## Finding the share of S replaced by Te at which PbS (rock salt) reaches a target mean nearest-neighbour distance

To find the share of S replaced by Te that gives PbS (rock salt) a mean nearest-neighbour distance of 2.997 Å (within 0.010 Å), I ran a series of PBE calculations in VASP 6.6.1. Runs can be set up at 0, 25, 50, 75 and 100 %, but not at any setting other than these.

Starting at 75 %, the calculation gives 3.228 Å.

Too high so far. To see which way the value moves, a second run at 100 % is needed, and it gives 3.285 Å.

Since the value moved away from the target, the next run is at 50 %, in the opposite direction. It gives 3.163 Å.

The change was in the right direction, only too small. Continuing to 25 % gives 3.089 Å.

Still short of the target, though moving the right way, so I continued to 0 %, which gives 3.003 Å.

That falls within the tolerance around the target, which ends the search.